**Screening crystals that contain zinc for a target effective hole mass**

This search looks for a crystal with an effective hole mass of 0.18 mₑ, within 0.01 mₑ, among 9 crystals that contain zinc. The effective hole mass is calculated with PW91 in GPAW, one candidate at a time. Structure relaxation was done in a separate step with r2SCAN. Each candidate has a band gap from earlier calculations. These values are collected in the following table.

| candidate | structure | band gap (eV) |
|---|---|---|
| MgZn3Cd4Te5Se3 | Pm | 0.68 |
| ZnSiN2 | P3m1 | 0.75 |
| MgZnCd4S6 | P3m1 | 1.37 |
| Zn4TeSeS2 | Cm | 0.91 |
| Zn2SeS | P3m1 | 1.42 |
| Mg3ZnCd4Te5Se3 | Pm | 0.91 |
| Mg2Zn2Cd4Te5Se3 | Pm | 0.72 |
| Zn2TeSe | P3m1 | 0.52 |
| Zn2Cd2HgTe5 | Cm | 0.44 |

In earlier results for crystals that contain zinc, the band gap and the effective hole mass mostly rise together. Candidates with a larger band gap are therefore expected to have a larger effective hole mass. This guides the choice.

The first calculation is for Mg2Zn2Cd4Te5Se3. The effective hole mass is 0.24 mₑ. This result is too high. The next candidate therefore has a smaller band gap. It is Zn2TeSe, with a band gap of 0.52 eV. Its result is 0.22 mₑ. Since the value is too high, the next crystal needs a smaller band gap. Zn2Cd2HgTe5 has a band gap of 0.44 eV. Its calculated value is 0.12 mₑ. The interval for the wanted band gap is now bounded by 0.44 eV and 0.52 eV. This interval follows from the results so far and the search rule. No untried candidate lies inside it, so the search ends here. In total, three runs were made. The nearest value came from Zn2TeSe, at 0.22 mₑ.